Matching a wanted work function among films that contain sulfur

Which of 11 films that contain sulfur has a work function of 5.25 eV, within 0.08 eV? To answer this, the candidates are calculated one at a time with LDA in SIESTA. The table below lists the mean nearest-neighbour distance of each candidate. These values come from earlier calculations.

| candidate | crystal structure | film | mean nearest-neighbour distance (Å) |
|---|---|---|---|
| BaNiS2(100) | P4/nmm | 10.8 Å | 2.428 |
| CdS(110) | rock salt | 9.5 Å | 2.598 |
| TiS(11-20) | WC type | 8.1 Å | 2.395 |
| NiS(11-20) | NiAs type | 6.8 Å | 2.205 |
| ScS(001) | rock salt | 10.3 Å | 2.500 |
| Ni3TeS2(001) | – | 14 Å, Te at the surface | 2.281 |
| ZnNiS4(010) | P2_1/c | 5.7 Å | 2.192 |
| Ru2SO3(100) | – | 9 Å, S at the surface | 1.963 |
| Co3Se3S(001) | – | 11 Å, S at the surface | 2.214 |
| Ir2SO3(100) | – | 9 Å, S at the surface | 1.986 |
| Cr3Te2S(10-10) | – | 10 Å, S at the surface | 2.651 |

Earlier work on films that contain sulfur gives a rule. A larger mean nearest-neighbour distance mostly means a smaller work function. The search follows this rule.

The search starts with TiS(11-20). It gives 3.63 eV.

This is too low. So the next candidate should have a smaller mean nearest-neighbour distance. It is Ru2SO3(100), with a mean nearest-neighbour distance of 1.963 Å. It gives 5.60 eV.

By a linear estimate, the target needs a mean nearest-neighbour distance of about 2.040 Å. Among the remaining crystals, Ir2SO3(100) is closest (1.986 Å). It gives 5.60 eV.

The result is too high. The next candidate is ZnNiS4(010), with a larger mean nearest-neighbour distance of 2.192 Å. It gives 5.18 eV.

The value is close enough to 5.25 eV. This crystal is therefore the answer.